Which of 12 crystals that contain phosphorus has an elastic constant C33 of 59.1 GPa, within 5.0 GPa? The elastic constant C33 is calculated with CHGNet 0.3.0 in the chgnet package, one candidate at a time.

Earlier calculations give the following values of mean nearest-neighbour distance for the candidates:

```
candidate  structure  mean nearest-neighbour distance (Å)
ZnGeP2         I-42d                               2.3713
ZnSiP2         I-42d                               2.2955
BaCd2P2        P-3m1                               2.8115
ZnSnP2         I-42d                               2.4316
Na3P        P6_3/mmc                               2.8828
InP         wurtzite                               2.5788
NiSnPF        P4/mmm                               2.2306
AlP         wurtzite                               2.3853
CoSnPF        P4/mmm                               2.2713
ZnSnPF        P4/mmm                               2.3652
MgBe2P2        P-3m1                               2.3021
GaP             R-3m                               2.3602
```

Earlier results for crystals that contain phosphorus show that a larger mean nearest-neighbour distance mostly goes with a lower elastic constant C33. This guides the choice among the candidates.

The first candidate is GaP, with an elastic constant C33 of 85.7 GPa. To bring the value down, ZnSnP2 with a larger mean nearest-neighbour distance (2.4316 Å) is calculated next: 73.4 GPa. The last two results, joined by a straight line, reach the target at a mean nearest-neighbour distance of about 2.5146 Å. Of the remaining crystals, InP with 2.5788 Å is closest. It gives 57.0 GPa. The result is within the tolerance, and this crystal is the one sought.